# Finding the pressure that gives H3C3S (P2_1/c) a target change in volume per atom

Using the unnamed code at the r2SCAN+D3(BJ) level, we searched for the pressure giving H3C3S (P2_1/c) a change in volume per atom of -21.100 %, within 0.600 %. Only 2, 4, 6 and 8 GPa can be used as settings for the runs.

At 6 GPa the result is -18.279 %.

The value lies above the target, so a second point at 8 GPa was calculated to fix the direction. It gives -21.126 %. Close enough to -21.100 %, so the search is complete.